# Setting the mean nearest-neighbour distance of YScAlN3 (Imm2) by varying the strain along [001] under uniaxial stress

We ask at which strain along [001] under uniaxial stress the mean nearest-neighbour distance of YScAlN3 (Imm2) reaches 2.1566 Å, within 0.0020 Å. We answer this with PBEsol calculations in VASP 6.6.1. Calculations are available only at -1.2, 0, +1.2 and +2.4 %.

We start at 0 %. This gives 2.1533 Å. The current result is too low. It is known that stretching a crystal usually moves its atoms apart. This points to +2.4 %, which yields 2.1665 Å. The target lies between the results at 0 % and +2.4 %, so the next run is at +1.2 %, between the two. It gives 2.1612 Å. The target of 2.1566 Å lies between the results for 0 % and +1.2 %. These are neighbouring settings. Neither result lies within the tolerance. The closest is 0 %, with 2.1533 Å. Linear interpolation reaches the target at about +0.5 %.